This section searches 10 crystals of three elements for a Debye temperature of 270 K, with a tolerance of 20 K. Each candidate is calculated in turn with PBE using SIESTA. The volume per atom of the candidates, as obtained in earlier calculations, is summarised in the following table.

| candidate | structure | volume per atom (Å³) |
|---|---|---|
| Al4PN3 | P-43m | 12.97 |
| AgWO3 | cubic perovskite | 12.25 |
| Mg2SnO4 | spinel | 11.90 |
| Mg3Cu2O5 | I4/mmm | 9.72 |
| K4HBr3 | Pm-3m | 35.60 |
| Cd4Se3S | P-43m | 28.98 |
| Ti2ZnSn | Pmmm | 17.60 |
| ZnCdO2 | R-3m | 11.66 |
| CuBiO3 | R-3c | 14.12 |
| CuPbO2 | P4/mmm | 14.18 |

Within crystals of three elements, earlier results link a larger volume per atom to a smaller value of Debye temperature in most cases. The candidates are chosen accordingly. The calculation for AgWO3, taken first, yields 394 K. This result is too high, so the next candidate has a larger volume per atom: Ti2ZnSn, with 17.60 Å³. It gives 375 K. The result lies above the target. The search therefore moves to Cd4Se3S, whose volume per atom is larger at 28.98 Å³, and obtains 185 K. The search ends without a match. According to the results obtained and the rule guiding the search, the wanted crystal should have a volume per atom between 17.60 Å³ and 28.98 Å³, yet no candidate still untried falls in this range. The nearest value, 185 K, belongs to Cd4Se3S.